**WMoSeS3 (P3m1): finding the biaxial strain in the (0001) plane that gives the wanted minimum direct gap**

The task: find the biaxial strain in the (0001) plane at which WMoSeS3 (P3m1) has a minimum direct gap of 0.73 eV, within 0.02 eV. We use PBE+D3(BJ) in VASP 6.6.1 for each run. The calculations can be done at -1.6, -0.8, 0 and +0.8 %. No other settings are available.

The first try is at 0 %, and it gives 0.84 eV. We are above the target, but one run gives no direction. The second run, at −0.8 %, gives 0.95 eV. A straight line through the last two runs reaches the target at about +0.80 %. The nearest available setting is +0.8 %. It gives 0.74 eV. Good, that is within the tolerance. No more runs are needed.